## Finding the share of As replaced by P that gives GaAs (zinc blende) a target density

The question addressed here is what share of As replaced by P gives GaAs (zinc blende) a density of 4.150 g/cm³, to within 0.060 g/cm³. Each step is a calculation with PBEsol, carried out in VASP. The available settings are limited to 0, 25, 50, 75 and 100 %.

The search begins at 75 %, which yields 4.481 g/cm³. Being too high, the first result leaves the direction open. A second run at 100 % returns 4.164 g/cm³. As this is close enough to the target of 4.150 g/cm³, no further runs were needed.